We look for a crystal with an effective hole mass of 1.83 mₑ, give or take 0.07 mₑ, among 10 crystals that contain yttrium. The calculations use r2SCAN+D3(BJ)-ATM in the unnamed plane-wave code and are done for one candidate at a time.

From earlier calculations we already know the minimum direct gap of every candidate. These values are collected in the following table.

```
candidate          minimum direct gap (eV)
La2YAl3O9 (P-3m1)                      4.0
Y2CdS4 (spinel)                        1.6
YSc2AlN4 (Cm)                          1.7
YTaSi2O8 (I-4m2)                       4.1
YAlGaInO6 (R3)                         3.6
YV2AlO8 (I-4)                          2.5
YNbO4 (C2/c)                           4.3
YSc2In2N5 (R3m)                        2.1
LuYV2O8 (I-4)                          3.1
YV2GaO8 (I-4)                          2.3
```

Earlier calculations on crystals that contain yttrium show that the effective hole mass mostly increases with the minimum direct gap. This rule, which we apply only to crystals that contain yttrium, guides the choice.

Our first choice is YSc2In2N5, which gives 0.43 mₑ. The value falls short, which points to a crystal with a larger minimum direct gap. For La2YAl3O9 (minimum direct gap 4.0 eV) the calculation yields 0.86 mₑ. We are below the target, so we move to YNbO4, with a larger minimum direct gap of 4.3 eV. Its result is 1.83 mₑ. This crystal meets the requirement, and we stop here after three runs.